We're looking among 13 crystals of space group Pmm2 for one with a density of 9.0 g/cm³, to within 0.2 g/cm³. We work through them one by one, using PBE+D3(BJ) in GPAW. We already have the mean atomic mass for every candidate, listed below.

```
candidate   mean atomic mass (u)
W3MoTe2Se6                   115
VW3S8                         72
ZrMoPI                        86
ReW3Se8                      114
TiMo3Se8                      81
V2WMoS8                       53
GaIn3As3P                     84
TiSnN2Cl2                     44
Mo2SeS3                       61
CdSnO2                        66
CdHgTeSe                     130
ZrGePb2O6                     67
NbMoSn2S8                     57
```

In crystals of space group Pmm2, the trend from earlier results is that the density is mostly higher where the mean atomic mass is higher. We'll let that guide the choice.

Our first calculation is for TiMo3Se8, and it gives 6.7 g/cm³.

This is too low. A crystal with a higher mean atomic mass is next. This is W3MoTe2Se6, with a mean atomic mass of 115 u. It gives 9.1 g/cm³.

This one meets the target of 9.0 g/cm³ within the tolerance, which makes it the crystal we were after.